# Searching crystals that contain magnesium for a wanted Young's modulus

We look for a Young's modulus of 89.86 GPa, within 2.00 GPa, among 9 crystals that contain magnesium, calculating one candidate at a time with MACE-MPA-0 in MACE. From earlier calculations we already know the formation energy for each candidate:

| candidate | structure | formation energy (eV/atom) |
|---|---|---|
| LaMg2Mn | P4/mmm | 0.143 |
| Mg3Pb2As2O2 | I4/mmm | -1.001 |
| Mg2Pb2Te3Se | Pmmm | -0.617 |
| Mg3AlGaO6 | R3m | -2.586 |
| MgIn2SbP | P6_3mc | -0.173 |
| LiMg2Ag3 | P-3m1 | -0.247 |
| Mg4TeS3 | Pm | -1.272 |
| Mg3Zn3Cd2O8 | P3m1 | -1.883 |
| LuMgZn2 | Heusler | -0.308 |

For crystals that contain magnesium, earlier results suggest that the Young's modulus is mostly lower when the formation energy is higher. We let this guide the search.

We start with Mg4TeS3. Its Young's modulus comes out as 44.16 GPa.

The result is below the target, so we move to a lower formation energy. The crystal Mg3AlGaO6, at -2.586 eV/atom, gives 115.70 GPa.

The last two results give a linear estimate of about -2.111 eV/atom for the formation energy. Of the remaining crystals, Mg3Zn3Cd2O8, at -1.883 eV/atom, is nearest, and it gives 90.89 GPa.

That matches 89.86 GPa closely enough, and we have found our crystal.